Among 8 films that contain gallium, which one has an ionisation energy of 5.92 eV, within 0.08 eV? We calculate the ionisation energy one candidate at a time with PBE0@PBE in GPAW. All crystal structures had been relaxed with LDA before these calculations were run. Each candidate's band gap is already known from earlier calculations, and the table below lists them:

```
candidate	crystal structure	film	band gap (eV)
GaSb(110)	zinc blende	8.6 Å	1.8
Ga2S3(010)	Cc	6.3 Å	3.8
GaN(110)	zinc blende	11.0 Å	3.6
Al3GaSbAs3(010)	Cm	10.2 Å	1.8
Ga3AlAs4(010)	Cm	9.9 Å	2.6
AlGaO3(100)	C2/m	11.5 Å	5.9
AlGaSbAs(11-20)	R3m	8.3 Å	2.0
Ga2InAs3(100)	Imm2	6.1 Å	1.5
```

Among earlier results for films that contain gallium, those with a larger band gap mostly have a higher ionisation energy, so that is what guides the choice here.

We start with AlGaO3(100), and its ionisation energy comes out as 8.48 eV. The value lies above the target. A crystal with a smaller band gap should help, so AlGaSbAs(11-20) (2.0 eV) is next, giving 5.53 eV. Following a straight line through the last two results lands at a band gap near 2.5 eV. Ga3AlAs4(010), at 2.6 eV, is the nearest remaining match, and it gives 5.91 eV. So this is the crystal we were looking for.